I used PBE+D3(BJ) in VASP to find which of 11 crystals of three elements reaches a minimum direct gap of 1.45 eV. The tolerance was 0.10 eV, and each run covered one candidate. I took structures that had already been relaxed with PBE.

This table lists the known mean atomic mass of every candidate.

```
candidate,structure,mean atomic mass (u)
Al3GaO6,R-3,24.67
Mg4CdO5,I4/m,28.96
SnSiO4,C222_1,35.13
Al4AsP3,R3m,34.47
Al3In2As5,C2,68.52
Cu7AgO4,C2/m,51.39
AlGa2P3,Imm2,43.23
LiBS2,I-42d,20.47
RbLaO2,R-3m,64.09
NaGaSe2,I4/mcm,62.66
AlGa2As3,P3m1,65.20
```

The choice was guided by earlier results for crystals of three elements. In those, a higher mean atomic mass mostly came with a smaller minimum direct gap.

The first candidate is Mg4CdO5. Its minimum direct gap comes out as 2.98 eV. The result is above the target. I moved to a crystal with a higher mean atomic mass, Cu7AgO4 with 51.39 u. It comes out at 0.44 eV. A straight line through the last two results puts the target at a mean atomic mass of about 42.47 u. AlGa2P3 comes nearest among those left, at 43.23 u. It gives 1.97 eV. I stopped the search after three runs without a match. We were aiming for 1.45 eV. The results and the search rule put the wanted mean atomic mass between 43.23 u and 51.39 u. No candidate left untried has a mean atomic mass in that window. The closest was AlGa2P3, with 1.97 eV.